The pressure at which ZrTi9Ge6 (Amm2) reaches a target volume per atom

We ask at which pressure the volume per atom of ZrTi9Ge6 (Amm2) reaches 15.60 Å³, within 0.05 Å³. We answer this with MACE-MPA-0 calculations in MACE. Calculations are available only at 0, 3, 6 and 9 GPa.

The first run, at 6 GPa, gives 15.91 Å³. The current result is too high. It is known that pressure lowers the volume per atom. This points to 9 GPa, which yields 15.63 Å³. This is within the tolerance, so no further run is needed.